## Matching a target mean nearest-neighbour distance within crystals of three elements

This search covers 12 crystals of three elements. The target mean nearest-neighbour distance is 2.563 Å, within 0.030 Å. Candidates are calculated one after the other with PBE in SIESTA 5.4.2. The candidates, with their known mean atomic mass:

```
candidate     structure  mean atomic mass (u)
CsPbBr3          I4/mcm                 116.0
Mg5SeS4             R3m                  32.9
ScTaO4             Pnc2                  48.3
NbWSi4             Cmmm                  64.8
Na2BrF           P4/mmm                  36.2
Al2SbAs             R3m                  62.7
Na5In3O4           C2/m                  43.6
NbAl2Ir          P4/mmm                  84.8
LaAgSb2          P4/nmm                 122.6
Al4CoPt            I422                  60.3
ZnAgPt2          P4/mmm                 140.9
HfAgSn     half-Heusler                 135.0
```

For crystals of three elements, earlier results link mean atomic mass and mean nearest-neighbour distance. A higher mean atomic mass mostly comes with a larger mean nearest-neighbour distance. The choice below follows this.

Start with CsPbBr3. The run gives 3.171 Å.

This is too high. The next choice is Na5In3O4, whose mean atomic mass is lower, at 43.6 u. It gives 2.279 Å.

A straight line through the last two results puts the target at a mean atomic mass of about 66.7 u. Closest among those left is NbWSi4 (64.8 u), which gives 2.665 Å.

A linear estimate places the target near a mean atomic mass of 59.2 u. The next candidate is Al4CoPt (60.3 u), the closest of those remaining, with a result of 2.560 Å.

This crystal is the one sought. The search ends.